At which biaxial strain in the (001) plane does the density of Ga2O3 (C2/m) reach 5.669 g/cm³, to within 0.010 g/cm³? Calculations with PET-MAD-S 1.6+D3(BJ) in UPET 0.3.1 are used to find out. Runs are possible at 0, +1.2, +2.4 and +3.6 % and at no other settings.

A first calculation at 0 % yields 5.974 g/cm³. So far the result is too high. Given that stretching a crystal usually lowers its density, the setting on the side indicated is +2.4 %, and it yields 5.774 g/cm³. Drawing a straight line through the last two results, we expect the target at about +3.7 %. The nearest setting we can use is +3.6 %. It gives 5.675 g/cm³. That is close enough to the target to count, and the search ends here.

For reference, the runs are gathered below in the sequence in which they were performed.

| strain (%) | density (g/cm³) |
|---|---|
| 0 | 5.974 |
| 2.4 | 5.774 |
| 3.6 | 5.675 |